Finding a crystal with a given transverse speed of sound among crystals of two elements

Among 14 crystals of two elements, we looked for one with a transverse speed of sound of 1.657 km/s, allowing 0.090 km/s, and evaluated the candidates one by one with WC in SIESTA 5.4.2.

We already had the mean atomic mass of each candidate, listed here.

```
candidate	structure	mean atomic mass (u)
Si3As4	P-43m	54.8
Mg2Ge	antifluorite	40.4
AlSb	wurtzite	74.4
Ag3Sn	Cu3Au type	110.6
NiO	rock salt	37.3
ScRu	CsCl type	73.0
HgTe	rock salt	164.1
Li2Pt	P6/mmm	69.7
Pd3Pt	Cu3Au type	128.6
CuAu3	Cu3Au type	163.6
Ga2Au	antifluorite	112.1
GaSb	wurtzite	95.7
SrSe2	I4/mcm	81.9
VH2	fluorite	17.7
```

Among crystals of two elements, a higher mean atomic mass has mostly gone with a lower transverse speed of sound in earlier results, and this guides which candidate to try.

Starting with NiO, we obtain 2.867 km/s. Too high, so a higher mean atomic mass was needed next. GaSb, with a mean atomic mass of 95.7 u, yields 2.321 km/s. The result exceeds the target, so the next choice was Ga2Au, with its higher mean atomic mass of 112.1 u. It gives 1.263 km/s. A linear estimate from the last two results points to a mean atomic mass of about 106.0 u. Among those left, Ag3Sn (110.6 u) is closest, with a result of 1.644 km/s. At 1.644 km/s, Ag3Sn meets the target, which completes the search.